Finding a target density in crystals of space group Pa-3 that contain sulfur

Goal: among 11 crystals of space group Pa-3 that contain sulfur, find one whose density is 9.48 g/cm³ within 0.20 g/cm³. Calculations use PBEsol in Quantum ESPRESSO, one crystal at a time. We already have the mean atomic mass for each crystal, listed below.

| candidate | mean atomic mass (u) |
|---|---|
| MnS2 | 40 |
| VS2 | 38 |
| CoS2 | 41 |
| CdS2 | 59 |
| PdS2 | 57 |
| RuS2 | 55 |
| IrS2 | 85 |
| OsS2 | 85 |
| CuS2 | 43 |
| MgS2 | 29 |
| FeS2 | 40 |

Earlier results for crystals of space group Pa-3 that contain sulfur show that a higher mean atomic mass mostly goes with a higher density. This guides the choice.

The search begins with CoS2. The result is 5.22 g/cm³.

Too low. Next is IrS2, whose mean atomic mass is higher, at 85 u. The result is 9.33 g/cm³.

The result meets the target of 9.48 g/cm³, so this is our crystal.